# Locating a target Young's modulus among crystals of space group Imm2

The search concerns 17 crystals of space group Imm2, of which one with a Young's modulus of 50.9 GPa (within 10.0 GPa) is wanted. Each Young's modulus is calculated separately with PET-MAD-S 1.6 in UPET 0.3.1. For each candidate, the mean nearest-neighbour distance from earlier calculations is shown in the table.

```
candidate    mean nearest-neighbour distance (Å)
Ga3As2N                                    2.135
Zn2BeSeS2                                  2.206
ZrSi4C5                                    1.908
Mg3Te2Se                                   2.660
ZrHf4CN4                                   2.254
Zr3HfTiN5                                  2.230
Nb2CS                                      2.341
Au2SnS3                                    2.411
Be4CdSe4S                                  2.253
TiSi4C5                                    1.897
Ti3MoN2                                    2.028
Al2GaIn5Sb8                                2.725
GaIn4Sb3N2                                 2.306
Al2GaSb2P                                  2.480
Zn3Cd2TeSe4                                2.543
ZrHf3NbC3N2                                2.260
Al3Ga2As2P3                                2.383
```

It is known from earlier results for crystals of space group Imm2 that the Young's modulus is mostly lower when the mean nearest-neighbour distance is larger. The search is directed accordingly.

The first candidate is Be4CdSe4S, for which a Young's modulus of 107.8 GPa is obtained. The value lies above the target. The next candidate, Nb2CS, has a larger mean nearest-neighbour distance (2.341 Å) and yields 317.5 GPa. The result for Nb2CS moved away from the target, against the rule of thumb, so the mean nearest-neighbour distance is not all that counts. The search is continued. As the value is too high, Al2GaIn5Sb8 is calculated next, its mean nearest-neighbour distance being larger at 2.725 Å. The result is 56.8 GPa. The crystal sought is thus found after three runs.